Using PBE in SIESTA, we calculate the effective hole mass of one candidate at a time, looking among 12 crystals that contain sodium for one that gives 0.53 mₑ within 0.09 mₑ. The geometry of each crystal comes from an earlier relaxation with PBEsol, a separate method.

Here is the band gap for each candidate, as found in earlier calculations.

```
candidate,band gap (eV)
NaLiGa2Se4 (C222_1),2.027
Na3Li3I2Cl4 (P2/m),3.134
NaInTe2 (I4/mcm),0.588
NaScZn4N4 (P2/m),0.998
NaLiB2Br8 (Amm2),4.649
NaLi3S6 (Cm),0.921
NaLiTa2O6 (R3),3.303
NaScTe2 (I4/mcm),0.661
NaLiB2H8 (Amm2),6.618
NaFeS2O8 (C2/m),0.769
NaAg2IBr2 (P3m1),1.625
NaLiNb2O6 (R3),3.063
```

Earlier results tell us something helpful about crystals that contain sodium: those with a larger band gap mostly have a larger effective hole mass. We let this guide the search.

The first candidate is NaFeS2O8, and its effective hole mass comes out as 1.70 mₑ.

The result is above the target. Following the rule of thumb, we move to a smaller band gap and choose NaInTe2 (0.588 eV), which gives 0.46 mₑ.

This crystal matches the target closely enough, and the search is complete.